We want the pressure that brings the Grüneisen parameter of BeO (wurtzite) to 0.86, to within 0.01. Calculations with PBEsol in VASP are used to find it. In this workflow the setting can take the values 0, 3, 6 and 12 GPa and nothing in between.

The first run, at 0 GPa, gives 0.91.

With the first result too high and the first setting already at the edge of the range, there is only one direction left to search. Running 6 GPa next gives 0.86.

This meets the target within the tolerance, and the search is complete after two runs.